Which pressure gives Ge5Se3S2 (Immm) a density of 5.43 g/cm³, within 0.01 g/cm³? We find out by calculation with PBEsol in GPAW 26.7.0. Only the settings 0, 0.5, 1 and 2 GPa are open to us.

The starting point is 0 GPa. There the value is 5.40 g/cm³. So far the value is too low. We know that pressure raises the density. The search therefore moves to 0.5 GPa. The result is 5.43 g/cm³. This meets the target within the tolerance. The search took two runs.